We had 8 crystals of the Cu3Au type and wanted one with a product of resistivity and mean free path of 9.117 ×10⁻¹⁶ Ω m², give or take 0.200 ×10⁻¹⁶ Ω m². Each candidate took its own PBEsol calculation in VASP, one after the other.

Here is the Fermi velocity for each candidate, as known from earlier calculations.

| candidate | mean Fermi velocity (×10⁵ m/s) |
|---|---|
| Ag3Au | 10.78 |
| Pt3Ru | 3.40 |
| Co3Rh | 3.02 |
| Al3Co | 5.51 |
| NbRh3 | 5.36 |
| ScPt3 | 3.92 |
| CoPd3 | 2.56 |
| AuPt3 | 4.07 |

Earlier results for crystals of the Cu3Au type showed that those with a higher Fermi velocity mostly had a larger product of resistivity and mean free path. We used that to guide the choice.

We started with Pt3Ru, which gave 4.345 ×10⁻¹⁶ Ω m². To bring the value up, the next pick had a higher Fermi velocity. It was Al3Co, whose Fermi velocity was 5.51 ×10⁵ m/s, and the result was 11.324 ×10⁻¹⁶ Ω m². From the last two results, a straight line gave about 4.84 ×10⁵ m/s as the Fermi velocity to aim for. Among the remaining crystals NbRh3 was closest, at 5.36 ×10⁵ m/s, and it gave 9.241 ×10⁻¹⁶ Ω m². NbRh3 came out at 9.241 ×10⁻¹⁶ Ω m², which met the target of 9.117 ×10⁻¹⁶ Ω m². It had taken three runs.